This section reports on a search among 12 crystals of space group Pmm2 that contain carbon for one with a formation energy of 1.293 eV/atom, with a tolerance of 0.050 eV/atom. Each candidate is calculated in turn with PBE in VASP. Earlier calculations give the following values of the volume per atom for the candidates.

| candidate | volume per atom (Å³) |
|---|---|
| LaYNi2C4 | 13.2 |
| Nb3VCN3 | 10.5 |
| TaGeSnC | 20.0 |
| ZrTa3C4 | 12.1 |
| Ta8C3N5 | 11.0 |
| SiGe2C | 16.3 |
| Lu4Ni2C5 | 13.2 |
| TiSiSnC | 17.6 |
| ZrTaC2 | 12.6 |
| TiCdSeC | 20.2 |
| TiTaC2 | 11.3 |
| Pb5C3 | 23.8 |

Among crystals of space group Pmm2 that contain carbon, earlier results indicate that a larger volume per atom mostly goes with a higher formation energy. The selection of candidates is guided accordingly.

The first candidate is ZrTa3C4, whose formation energy comes out as −0.197 eV/atom.

Since the value falls short of the target, the next candidate was chosen with a larger volume per atom. This is Pb5C3, at 23.8 Å³, and the result was 1.269 eV/atom.

This crystal is therefore the one sought, and the search is concluded after two runs.